Using SevenNet-l3i5 in SevenNet 0.13.0, we look for the strain along [001] under uniaxial stress that brings the density of ZrHfO4 (I4_1/a) to 8.09 g/cm³, within 0.01 g/cm³. Calculations are available at -1, -0.5, 0, +0.5 and +1 % and at no other settings.

As a starting point, we take 0 %. The result is 8.02 g/cm³. We know that stretching a crystal usually lowers its density. With the current value too low, this points to -0.5 % as the next setting, which gives 8.05 g/cm³.

A linear estimate from the last two runs puts the target near -1.17 %. The nearest setting we can use is -1 %. It gives 8.08 g/cm³. This is within the tolerance, so the search ends after three runs.